Task: find, among 8 crystals that contain indium, a crystal whose band gap is 2.7 eV (tolerance 0.1 eV). Method: PBE, program: SIESTA, one candidate per run. Before these calculations, the structures were relaxed with PBEsol. The following table lists the mean atomic mass of the candidates, which is known beforehand.

\begin{tabular}{lrr}
\hline
candidate & structure & mean atomic mass (u) \\
\hline
YSc4InN6 & C2/m & 39 \\
In3AsPN & P3m1 & 77 \\
Al3InN4 & P-43m & 31 \\
AlIn3O6 & R3 & 47 \\
Sc6InN7 & C2/m & 34 \\
In2Se3 & P6\_1 & 93 \\
InAuSe2 & R3m & 117 \\
Sc3InN4 & Pmm2 & 38 \\
\hline
\end{tabular}

In earlier results for crystals that contain indium, the mean atomic mass and the band gap mostly move in opposite directions: a higher mean atomic mass, a smaller band gap. This trend guides the search among the candidates.

First candidate: Sc6InN7, with 0.5 eV. Too low, so a lower mean atomic mass is chosen: Al3InN4, at 31 u. Result: 2.7 eV. This crystal meets the target 2.7 eV within the tolerance, so it is the one sought. The search ends after two runs.